## Finding the pressure that gives ZrWO5 (I4mm) the wanted lattice parameter c

Using PET-OMAD-S in UPET, I searched for the pressure at which the lattice parameter c of ZrWO5 (I4mm) equals 9.3420 Å, within a tolerance of 0.0200 Å. Only the settings 0, 1.5, 3, 4.5 and 6 GPa can be run, and no values in between.

At 0 GPa, the first calculation gave 9.7075 Å. With the result too high, I relied on the fact that pressure usually shortens the lattice parameters. That points towards 1.5 GPa, which gave 9.6229 Å. A linear estimate from the last two runs places the target at about 6.5 GPa. I ran the nearest available setting, 6 GPa, and obtained 9.3299 Å. As this is within the tolerance, no further runs were needed. The search took three runs in total.